**Tuning of LuAuGe (P6_3mc) toward a target lattice parameter a by means of the pressure**

The pressure at which the lattice parameter a of LuAuGe (P6_3mc) reaches 4.3417 Å, within 0.0050 Å, is determined from calculations with PBEsol in VASP. Only the settings 0, 4, 8 and 12 GPa could be sampled in the runs.

The first calculation, at 0 GPa, gives 4.3822 Å. Because pressure usually shortens the lattice parameters, and the current value is too high, the search was moved to 8 GPa. There, 4.3129 Å was obtained.

A linear estimate from the last two runs places the target at about 4.7 GPa. The calculation is therefore performed at 4 GPa, the closest available setting, and yields 4.3447 Å. The result therefore agrees with the target of 4.3417 Å within the tolerance, so no further runs were made. In total, three runs were required.